The following runs, performed with PBEsol in Quantum ESPRESSO 7.5, seek the pressure that brings the lattice parameter c of GeSn (wurtzite) to 7.023 Å, with a tolerance of 0.003 Å. Calculations are available only at the following settings: 0, 0.5, 1 and 1.5 GPa.

The first run, at 0 GPa, gives 7.085 Å. So far the result is too high. It is known that pressure usually shortens the lattice parameters. The search therefore moves to 1 GPa, which yields 7.043 Å. A straight line through the last two runs reaches the target at about 1.48 GPa. The nearest available setting is 1.5 GPa, which gives 7.025 Å. This value meets the target of 7.023 Å within the tolerance, which concludes the search.